Adjustment of share of Zn replaced by Hg for a prescribed lattice parameter c of ZnSe (wurtzite)

The share of Zn replaced by Hg at which the lattice parameter c of ZnSe (wurtzite) comes to 6.5860 Å, within 0.0300 Å, is sought. Calculations were performed with HSE06 in the unnamed code. No settings other than 0, 25, 50, 75 and 100 % were considered in the calculations.

A first run is made at 75 %. It gives 7.0179 Å. The result lies above the target. To find the direction, a second run is performed at 25 %, which yields 6.7532 Å. Continuing in the same direction, a run at 0 % is made, as the last step fell short. It yields 6.6054 Å. The search ends at 0 %, where 6.6054 Å meets the target. Three runs were needed.